Here we look for the biaxial strain in the (001) plane at which the minimum direct gap of Si2SnC3 (Cm) equals 1.57 eV, within 0.01 eV, based on r2SCAN calculations in the unnamed plane-wave code. All calculations start from structures that had already been relaxed with PBE. Runs are available only at the following settings: -1.5, -0.75, 0, +0.75 and +1.5 %.

Starting at 0 %, the calculation gives 1.63 eV. That is too high. One run does not show which way to go, so a second run follows at −1.5 %. It gives 1.51 eV. A linear estimate from the last two runs points to about −0.75 %. The run is made at −0.75 %, the nearest available setting, and yields 1.57 eV. This result is close enough to the target of 1.57 eV, and the search stops after three runs.